### Selection among crystals that contain gallium by band gap

Calculations with r2SCAN+D3(BJ) in GPAW 26.7.0 are carried out on 12 crystals that contain gallium, one at a time, to find one with a band gap of 2.9 eV, within 0.1 eV. Prior to these calculations, all structures were relaxed with PBEsol.

For all candidates, the mean atomic mass is available in advance. The values are as follows.

```json
[
  {"candidate": "Ga2O3 (C2/m)", "mean atomic mass (u)": 37.5},
  {"candidate": "GaInP2 (Pmn2_1)", "mean atomic mass (u)": 61.6},
  {"candidate": "Al4GaN5 (Imm2)", "mean atomic mass (u)": 24.8},
  {"candidate": "Ga3InN4 (Cm)", "mean atomic mass (u)": 47.5},
  {"candidate": "Al2Ga2Sb3As (Fmm2)", "mean atomic mass (u)": 79.2},
  {"candidate": "Ga2SbAs (R3m)", "mean atomic mass (u)": 84.0},
  {"candidate": "AlGa3SbAs3 (Pmm2)", "mean atomic mass (u)": 72.8},
  {"candidate": "Ga2HgS4 (I-4)", "mean atomic mass (u)": 66.9},
  {"candidate": "GaIn2P3 (I-4m2)", "mean atomic mass (u)": 65.4},
  {"candidate": "AlGa2In2As5 (Imm2)", "mean atomic mass (u)": 77.1},
  {"candidate": "AlGaCu6 (Pmm2)", "mean atomic mass (u)": 59.7},
  {"candidate": "GaIn3Bi4 (I-42m)", "mean atomic mass (u)": 156.3}
]
```

The selection of candidates is guided by earlier results for crystals that contain gallium, in which a higher mean atomic mass mostly goes with a smaller band gap.

Ga3InN4 is taken as the first candidate. The calculated band gap is 1.5 eV.

As the result is too low, a candidate with a lower mean atomic mass is taken next. For Al4GaN5 (24.8 u), the calculation gives 3.8 eV.

From the last two results, a linear estimate indicates a mean atomic mass of approximately 33.7 u. The next candidate is therefore Ga2O3 (37.5 u), with the result 2.9 eV.

This is the crystal that was sought, and the search concludes here.